### Finding the right strain along [001] under uniaxial stress for a chosen density in Sr4Te3S (Pm-3m)

For Sr4Te3S (Pm-3m), the aim is a density of 4.596 g/cm³, within 0.005 g/cm³. The question is what strain along [001] under uniaxial stress gets there, and PBEsol calculations in VASP answer it. Runs are possible at -1, 0, +1 and +2 %, and at no other settings.

Starting at +1 %, the calculation gives 4.632 g/cm³.

It is well established that stretching a crystal usually lowers its density. Given that the current value is too high, +2 % is the natural next choice, and it yields 4.596 g/cm³. With that, the target of 4.596 g/cm³ is met within the tolerance after two runs.